For ZrSi3Ge2C2 (R3m), the pressure giving a lattice parameter a of 2.9949 Å within 0.0040 Å is located by calculations with PBEsol in VASP. Runs can be performed at 0, 2.5, 5 and 10 GPa, and at no other setting.

Starting at 0 GPa, the calculation returns 3.0675 Å. It is known that pressure usually shortens the lattice parameters. As the value was too high, the search moved to 5 GPa, and the result was 3.0295 Å. The linear estimate from the last two runs is about 9.6 GPa. The run is made at 10 GPa, the nearest available setting, and gives 2.9954 Å. This meets the target: at 10 GPa, the value is 2.9954 Å, found after three runs.